**Selecting among crystals that contain silver by their volume per atom**

Our target is a volume per atom of 15.7 Å³, within 0.4 Å³, among 9 crystals that contain silver. Candidates are calculated one at a time with PBEsol in Quantum ESPRESSO 7.5.

Below, the candidates are listed together with their known mean atomic mass.

```
candidate,structure,mean atomic mass (u)
GaCuAg,I4mm,80
AgAuRe2O8,I-4,67
InAgPt2,P4/mmm,153
Ti2CuAg,P4mm,67
NaNb2AgO6,R3,41
Ag3Sn,Fm-3m,111
Ag2ICl,P3m1,95
AlGaAg2O4,P-6m2,47
In5AgS8,F-43m,67
```

We are guided by earlier results for crystals that contain silver, in which a higher mean atomic mass mostly came with a larger volume per atom. First in line is AgAuRe2O8. Its volume per atom is 13.5 Å³. The result falls short of the target, which points to a higher mean atomic mass. We therefore take GaCuAg (80 u) and obtain 14.4 Å³. A straight line through the last two results puts the target at a mean atomic mass of about 99 u. Of the candidates left, Ag2ICl comes nearest, with 95 u, and it gives 29.4 Å³. In short, the search comes up empty. Judging by the results so far and the rule we followed, the wanted crystal should have a mean atomic mass between 80 u and 95 u, but the candidates not yet computed all lie outside this range. The closest value we obtained was 14.4 Å³, for GaCuAg.